Using MACE-MPA-0 in MACE 0.3.16, we calculate the elastic constant C11 of 10 crystals of space group P4/mmm one at a time until one reaches 89 GPa, within 8 GPa.

We begin from the volumes per atom obtained in earlier calculations, shown for each candidate in the table that follows.

| candidate | volume per atom (Å³) |
|---|---|
| Ti5Ni3 | 14.483 |
| CdSnS2 | 22.874 |
| SrSc2PbO6 | 14.127 |
| MgSnSe2 | 24.696 |
| Mg2AgPt | 17.203 |
| Sr2TiBiO6 | 14.441 |
| FePtIr6 | 14.335 |
| RbScHf2O6 | 15.201 |
| BaCaCd2O4 | 16.548 |
| Al2CuRu | 13.414 |

To decide which candidate to try, we rely on earlier results for crystals of space group P4/mmm, in which those with a larger volume per atom mostly have a lower elastic constant C11.

Ti5Ni3 is calculated first, and its elastic constant C11 is 194 GPa. The value is too high. A larger volume per atom should help, so we take Mg2AgPt, whose volume per atom is 17.203 Å³, and obtain 104 GPa. Since the result is above the target, we turn to a crystal with a larger volume per atom, namely CdSnS2 (22.874 Å³). It gives 84 GPa. The search is thus finished after three runs, since this crystal is the one we set out to find.